# Reaching a target lattice parameter a in SrTiGa2Pt2 (Imm2) by varying the pressure

We want the pressure at which SrTiGa2Pt2 (Imm2) has a lattice parameter a of 3.836 Å. A deviation of up to 0.003 Å is acceptable. The calculations use PBEsol in SIESTA 5.4.2. Runs are available only at 0, 0.5, 1 and 2 GPa.

The starting point is 0 GPa. There the value is 3.818 Å.
The first run used an extreme setting. Its value is too low. Only settings on one side remain. The next run uses 0.5 GPa. It gives 3.826 Å.
A straight line through the last two runs reaches the target at about 1.12 GPa. The nearest available setting is 1 GPa. It gives 3.831 Å.
The value moved toward the target but did not reach it. We continue to 2 GPa, which gives 3.844 Å.
The search ends without a match. Settings 1 GPa and 2 GPa sit next to each other. Their results enclose 3.836 Å. Neither is close enough. The best run is 1 GPa, giving 3.831 Å. A linear estimate places the target at about 1.38 GPa.